The question is at which biaxial strain in its plane the maximum zone-centre phonon frequency without LO shift of BiSbTe3 (single layer) reaches 141.52 cm⁻¹, within 1.00 cm⁻¹. I answered it with PBE+D3 calculations in CP2K. The settings available to me are 0, +1.5, +3 and +6 %, and nothing in between.

At 0 %, the first result is 167.12 cm⁻¹. Since the first run already used a setting at the end of the range, there was nowhere to go but back. Its value had been too high. I moved to +3 %. That run gives 154.43 cm⁻¹.

From the last two runs, a linear estimate gives about +6.1 %. The closest available choice is +6 %. The result there is 141.28 cm⁻¹. This one is within the tolerance. The search is finished.